# Which biaxial strain in the (001) plane brings the mean nearest-neighbour distance of Ni4Si3Ge (Pm) to its target value

We have been determining, by calculation with LDA in CP2K, which biaxial strain in the (001) plane gives Ni4Si3Ge (Pm) a mean nearest-neighbour distance of 2.242 Å to within 0.002 Å. Our runs are restricted to -2.4, -1.2, 0, +1.2 and +2.4 %, which means any answer must come from among these points.

Our starting point was 0 %, where the calculation gave 2.250 Å. The value obtained so far was too high, and since stretching a crystal usually moves its atoms apart, the search moved to -2.4 %, which gave 2.236 Å.

A linear estimate from the latest two points places the target at roughly -1.4 %, and the run at the nearest setting, -1.2 %, returned 2.243 Å. Since this is within the tolerance, the search was complete.